Finding the pressure that gives YCd3 (Fm-3m) a chosen Fermi velocity

The question here is at which pressure the Fermi velocity of YCd3 (Fm-3m) reaches 9.084 ×10⁵ m/s, within 0.010 ×10⁵ m/s. I answered it with r2SCAN calculations in VASP. We were limited to runs at 0, 1, 2, 3 and 4 GPa.

The search begins at 0 GPa. Here the result is 9.021 ×10⁵ m/s.

The first result, taken at the outermost setting, was under the target. The search can only move one way from there, so 2 GPa followed, giving 9.141 ×10⁵ m/s.

A straight line through the last two runs reaches the target at about 1.0 GPa. The nearest available setting is 1 GPa. It gives 9.082 ×10⁵ m/s.

The target of 9.084 ×10⁵ m/s is met within the tolerance. The search took three runs.